# Search for the share of Al replaced by In that sets the Debye temperature of Zn2Al3GaO8 (R-3m)

For Zn2Al3GaO8 (R-3m), the share of Al replaced by In is sought at which the Debye temperature equals 433.5 K to within 10.0 K. Each run uses MACE-MPA-0+D3(BJ) in MACE 0.3.16. The available settings are limited to 0, 33.3, 66.7 and 100 %.

The first run, at 0 %, gives 672.8 K.
Settings on only one side remain after the first run, at an extreme setting, returned a value that is too high. Running 33.3 % next gives 570.5 K.
A linear estimate from the last two runs places the target near 78 %. The closest setting that can be run is 66.7 %, and it gives 504.4 K.
The change was in the right direction, though too small, so 100 % is tried next, with 439.9 K.
The target value 433.5 K is reached within the tolerance, which ends the search.